**Screening crystals of space group P3m1 that contain silicon for a target elastic constant C44**

Among 14 crystals of space group P3m1 that contain silicon, we look for one whose elastic constant C44 is 38.79 GPa, give or take 2.00 GPa, using PET-OMat-S in UPET 0.3.1 to calculate one candidate after another.

The following table lists the mean nearest-neighbour distance of the candidates, known from earlier calculations.

| candidate | mean nearest-neighbour distance (Å) |
|---|---|
| CoPdRuSi6 | 2.37 |
| CoNiRuSi6 | 2.34 |
| Ni3PdSiGe | 2.40 |
| Si2GeSn2Pb | 2.67 |
| TaSi2SnC2 | 2.07 |
| SiGeSn2Pb2 | 2.74 |
| Li18Si3Sn5 | 2.68 |
| Si3Pb2C5 | 1.99 |
| EuSiN2 | 1.89 |
| HfTa2SiC2 | 2.30 |
| SrAlCdSi2 | 2.73 |
| CoPtRuSi6 | 2.37 |
| CoNi2PtSi2 | 2.38 |
| CoPt2Mo3Si3 | 2.46 |

Among crystals of space group P3m1 that contain silicon, a larger mean nearest-neighbour distance has mostly gone with a lower elastic constant C44 in earlier results, and the search uses this to pick candidates.

We begin with SiGeSn2Pb2. Its elastic constant C44 comes out as 16.87 GPa. The result lies below the target. We move to a crystal with a smaller mean nearest-neighbour distance, CoPt2Mo3Si3 (2.46 Å), and get 38.58 GPa. This is the crystal the search was looking for, found after two runs.